**Matching a wanted minimum direct gap within crystals of space group P-3m1 that contain nitrogen**

This search runs through 12 crystals of space group P-3m1 that contain nitrogen one by one. It stops at a minimum direct gap of 1.5 eV, within 0.1 eV. All calculations use PBE in FLEUR. Before these calculations, each structure was relaxed with PBEsol.

The table below gives the known mean atomic mass of each candidate.

\begin{tabular}{lr}
\hline
candidate & mean atomic mass (u) \\
\hline
CaMg2N2 & 23.3 \\
Y2InN3 & 55.8 \\
MgBe2N2 & 14.1 \\
Al2GaN3 & 27.6 \\
YIn2N3 & 60.1 \\
LaIn2N3 & 68.4 \\
Sc2GaN3 & 33.6 \\
Ca2NF & 28.3 \\
Ca2HN & 23.8 \\
Y2AlN3 & 41.1 \\
ScAl2N3 & 23.5 \\
Sc2AlN3 & 26.5 \\
\hline
\end{tabular}

Among crystals of space group P-3m1 that contain nitrogen, a higher mean atomic mass mostly goes with a smaller minimum direct gap. Earlier results show this. The choice of candidate follows it.

The first candidate is ScAl2N3. Its minimum direct gap comes out at 2.2 eV.

That is too high. The next candidate has a higher mean atomic mass: Sc2GaN3, at 33.6 u. It gives 2.0 eV.

A straight line through the last two results points to a mean atomic mass of roughly 58.8 u. Among those left, YIn2N3 is nearest with 60.1 u. Its result is 1.0 eV.

By a linear estimate, the target lies near a mean atomic mass of 46.9 u. The next candidate is Y2AlN3 (41.1 u), the closest left. It gives 1.5 eV.

This is the crystal sought. The search ends.